The aim of this search is to find the strain along [0001] under uniaxial stress at which the uniaxial stress of GaInP2 (P3m1) reaches 0.855 GPa, within 0.100 GPa. The question is answered with GFN1-xTB calculations in tblite 0.8.0. It should be kept in mind that the runs are restricted to the settings -1, -0.5, +0.5 and +1 %.

Starting at -0.5 %, the calculation returns -0.642 GPa.

More stretching needs more tensile stress, as is known from physics. With the current value too low, this fixes the side on which the next setting lies, and +0.5 % was therefore run. Its result was 0.635 GPa.

Since the target has not yet been reached but the direction is correct, the next calculation goes further, to +1 %, and gives 1.264 GPa.

The closest result is that of +0.5 %, with 0.635 GPa. It belongs to one of the two neighbouring settings +0.5 % and +1 %, whose results enclose the target of 0.855 GPa without either falling within the tolerance. A straight line between them reaches the target at about +0.67 %.